### Finding the thickness of a film with (110) faces that gives a target ionisation energy for GaAs (zinc blende)

The aim is the thickness of a film with (110) faces at which GaAs (zinc blende) has an ionisation energy of 4.766 eV (tolerance 0.004 eV). Runs were done with AM05 in SIESTA. Only 4, 10, 16 and 22 Å can be run, and nothing in between.

At 16 Å the result is 4.777 eV. That is too high, and one run does not show which direction helps, so I ran 22 Å as well: 4.767 eV. The target was 4.766 eV, and this result is within the tolerance, which ends the search.